Which crystal has a band gap of 3.05 eV, within 0.06 eV? There are 11 crystals that contain bismuth to choose from. We calculate the band gap for one at a time, with revTPSS in VASP 6.6.1. The atomic positions and cells had already been relaxed with PBE.

We start from the mean atomic mass, which is known for all candidates:

| candidate | mean atomic mass (u) |
|---|---|
| AlInBi2 (Pmmm) | 140 |
| Ni4BiAs3 (Pmm2) | 84 |
| InFe2BiO6 (R3) | 53 |
| K2AgBi (Cmcm) | 99 |
| ScGeBiTe2Se2 (Pmm2) | 106 |
| NaBiS2 (R-3m) | 74 |
| TaPb2BiO6 (P4/mmm) | 90 |
| Li2BiAsF12 (P-1) | 33 |
| AlFeBi2O6 (Amm2) | 60 |
| TiFeBi2O6 (Amm2) | 62 |
| Ba2NbBiO6 (P4/mmm) | 67 |

Among crystals that contain bismuth, a higher mean atomic mass mostly goes with a smaller band gap. This is known from earlier results, and it guides our choice.

1. For AlInBi2, the first candidate, we get 0.00 eV.
2. The value is below the target. The next candidate should have a lower mean atomic mass. We take InFe2BiO6, whose mean atomic mass is 53 u. The result is 0.92 eV.
3. The value falls short of the target. Next is Li2BiAsF12, with a lower mean atomic mass, namely 33 u. The calculation gives 3.01 eV.

This crystal meets the target of 3.05 eV. We stop after three runs.